The question was which biaxial strain in the (001) plane gave ZrSi (Pnma) an in-plane stress of −5.591 GPa, within 1.000 GPa. It was answered with calculations using PBEsol in the unnamed plane-wave code. Calculations could be carried out only at -3, -1.5, +1.5 and +3 %.

The search began at +3 %, which gave 8.376 GPa. At this point the result was too high. It is known that more stretching needs more tensile stress. The search therefore moved to −1.5 %, which gave −5.234 GPa. This was within the tolerance of the target, and the search ended after two runs.